Target: a Fermi velocity of 2.261 ×10⁵ m/s within 0.200 ×10⁵ m/s, among 10 crystals that contain nickel. Each candidate was calculated individually with optB86b-vdW using VASP. The calculations used crystal structures that had been relaxed with PBE.

The candidates and their known values of mean atomic mass are given in the table below.

```
candidate,structure,mean atomic mass (u)
Al2CoNi,P4/mmm,42.9
AlNi,CsCl type,42.8
CoNiAs2,P-3m1,66.9
MnNi2Pt,C2/m,91.9
FeNiPdPt,Pmmm,104.0
NiCu,R-3m,61.1
VFeNiGe,F-43m,59.5
FeNi2Pt,C2/m,92.1
AlNiCu2,P2/m,53.2
Al2NiCu,P4/mmm,44.1
```

The choice of candidates relied on earlier results for crystals that contain nickel, in which the Fermi velocity is mostly lower where the mean atomic mass is higher.

1. The first candidate is CoNiAs2, with a Fermi velocity of 4.382 ×10⁵ m/s.
2. Since the value exceeds the target, MnNi2Pt was taken next because of its higher mean atomic mass of 91.9 u. The result is 2.461 ×10⁵ m/s.

With this result within the tolerance, the search is complete. It required two runs.